Searching among crystals of the CsCl type for a crystal with a chosen maximum zone-centre phonon frequency without LO shift

The aim is to find which of 13 crystals of the CsCl type has a maximum zone-centre phonon frequency without LO shift of 214 cm⁻¹, within 5 cm⁻¹, calculating one candidate at a time with r2SCAN in the unnamed plane-wave code. From earlier calculations, bulk modulus is already known for each candidate:

| candidate | bulk modulus (GPa) |
|---|---|
| LaAl | 51.4 |
| GaCo | 202.7 |
| YRh | 117.0 |
| RuSi | 282.9 |
| YCu | 74.5 |
| CdAg | 88.0 |
| AlCo | 198.8 |
| MnAu | 121.9 |
| CuPd | 172.9 |
| NbW | 243.8 |
| LaAg | 54.9 |
| ZnCu | 134.9 |
| MgAg | 70.3 |

In earlier results for crystals of the CsCl type, bulk modulus and maximum zone-centre phonon frequency without LO shift mostly rise together: a higher bulk modulus goes with a higher maximum zone-centre phonon frequency without LO shift. This guides the choice.

For the first candidate, RuSi, the maximum zone-centre phonon frequency without LO shift comes out at 230 cm⁻¹. Since the result is too high, NbW is chosen next for its lower bulk modulus of 243.8 GPa, and it gives 233 cm⁻¹. Contrary to the rule of thumb, the value for NbW lies further off, so bulk modulus does not settle everything. The search goes on from here. Since the result is too high, GaCo is chosen next for its lower bulk modulus of 202.7 GPa, and it gives 245 cm⁻¹. Against the rule of thumb, GaCo lands further from the target, which shows that bulk modulus alone does not decide. The search continues. Since the result is above the target, CuPd is chosen next for its lower bulk modulus of 172.9 GPa. Its result is 213 cm⁻¹. The target of 214 cm⁻¹ is met by CuPd, with 213 cm⁻¹, after four runs.